# Biaxial strain in the (0001) plane as a handle on the volume per atom of Al2Ga2Sb3P (P3m1)

The goal is a volume per atom of 27.204 Å³, within 0.100 Å³, for Al2Ga2Sb3P (P3m1). The setting to adjust is the biaxial strain in the (0001) plane, and each run uses PET-OMat-S in UPET. Keep in mind that calculations are possible at -3, -1.5, 0, +1.5 and +3 % only.

The search begins at 0 %, which gives 27.597 Å³.

So far the result is too high, and it is known that stretching a crystal usually gives it more volume. The search therefore continues with -3 % and obtains 26.336 Å³.

The last two runs, joined by a straight line, point to about -0.9 %. At -1.5 %, the nearest setting available, the result is 26.953 Å³.

No setting meets the tolerance. The target of 27.204 Å³ lies between the results for -1.5 % and 0 %, two neighbouring settings, but neither is close enough. The closer one is -1.5 %, with 26.953 Å³. A straight line between the two results reaches 27.204 Å³ at about -0.9 %.